At which biaxial strain in the (0001) plane does the density of ZrHf2Se5S (P3m1) reach 6.739 g/cm³, within 0.020 g/cm³? This is answered here by calculations with MACE-MPA-0+D3(BJ) in MACE 0.3.16. For this question, results exist at -1.6, -0.8, 0, +0.8 and +1.6 % only.

A first calculation at 0 % yields 6.779 g/cm³.

Because stretching a crystal usually lowers its density, a result that is too high tells us which side to search on. The next run uses +1.6 % and gives 6.601 g/cm³.

Since the target falls between the values at 0 % and +1.6 %, we try +0.8 %, which lies between them, and obtain 6.689 g/cm³.

The target of 6.739 g/cm³ lies between the results for 0 % and +0.8 %, which are neighbouring settings, but neither result is within the tolerance. The closer of the two is 0 %, at 6.779 g/cm³. A straight line between the two results reaches the target at about +0.36 %.